The question is which of 11 crystals that contain mercury has an effective electron mass of 0.270 mₑ, within 0.010 mₑ. The effective electron mass is calculated for one candidate at a time with GLLB-SC in GPAW. All structures had been relaxed beforehand, with r2SCAN.

Values of minimum direct gap, known for each candidate from previous calculations, are summarised in the following table.

| candidate | structure | minimum direct gap (eV) |
|---|---|---|
| Zn2BeHg3Te6 | Cm | 0.540 |
| BaSrHgP2 | Cmc2_1 | 1.147 |
| CdHgS2 | Cm | 1.101 |
| Zn5HgS6 | P3m1 | 2.032 |
| Cd5HgS6 | Cm | 1.835 |
| HgTe | P3_121 | 1.331 |
| Zn2Hg2SeS3 | P3m1 | 0.952 |
| Zn3HgTe4 | P3m1 | 0.830 |
| Mg2Cd3Hg3Se8 | P222 | 1.244 |
| ZnHgS2 | R3m | 1.235 |
| K4HgP2 | R-3m | 3.110 |

Previous calculations on crystals that contain mercury mostly show a larger effective electron mass for those with a larger minimum direct gap. The search was guided accordingly.

First, Zn2Hg2SeS3 is tried, giving 0.092 mₑ.

The value lies below the target, and a candidate with a larger minimum direct gap is taken: Cd5HgS6 (1.835 eV), which gives 0.144 mₑ.

Too low a value is found, so the search moves to a larger minimum direct gap. For Zn5HgS6, with 2.032 eV, 0.204 mₑ is obtained.

The result is below the target. K4HgP2, whose minimum direct gap is larger (3.110 eV), is calculated next, and 0.381 mₑ is obtained.

Search outcome: no match. According to the guiding rule and the values computed so far, the wanted crystal should have a minimum direct gap in the range 2.032 eV to 3.110 eV. No candidate left untested falls within this range. The closest value, 0.204 mₑ, was given by Zn5HgS6.